### A search among crystals that contain cadmium for a given band gap: progress report

Using vdW-DF-cx in SIESTA, we calculate the band gap of 15 crystals that contain cadmium one at a time until we find one at 0.802 eV, within 0.060 eV. The table below lists the mean nearest-neighbour distance of each candidate, taken from earlier calculations.

| candidate | structure | mean nearest-neighbour distance (Å) |
|---|---|---|
| HfCd2SnO6 | C2/m | 2.0992 |
| Na2MgCd | P6_3/mmc | 3.0635 |
| Mg2Cd3Te4Se | R3m | 2.7410 |
| Cd2HgS3 | I-4m2 | 2.5516 |
| CdZnS2 | Cm | 2.3975 |
| ZnCdSnO4 | Pmma | 2.0492 |
| Mg2Cd3O5 | I-4m2 | 2.0995 |
| ZnCdAs4 | F222 | 2.5448 |
| Mg2CdSn2S5 | I4/mmm | 2.6676 |
| CdPbAsCl | P3m1 | 2.8651 |
| Zn5CdSe6 | P3m1 | 2.4632 |
| Zn3Cd5Se7S | R3m | 2.5541 |
| Cd2SeS | P3m1 | 2.5762 |
| Mg3Zn2CdO6 | Pm | 2.0005 |
| Zn3Cd3Te2Se2S2 | Pc | 2.4775 |

A useful guide comes from earlier results for crystals that contain cadmium: where the mean nearest-neighbour distance is larger, the band gap is mostly smaller. A first run for CdZnS2 yields 1.543 eV. The target lies lower, so we went to a crystal with a larger mean nearest-neighbour distance: CdPbAsCl, at 2.8651 Å, which gives 0.000 eV. A linear estimate from the two most recent results gives a mean nearest-neighbour distance of about 2.6221 Å. The nearest remaining crystal is Mg2CdSn2S5, with 2.6676 Å, and it gives 0.000 eV. Too low. We therefore moved to a smaller mean nearest-neighbour distance and took Zn3Cd3Te2Se2S2, with 2.4775 Å. It yields 0.783 eV. That matches the target of 0.802 eV within the tolerance, and the search ends after four runs.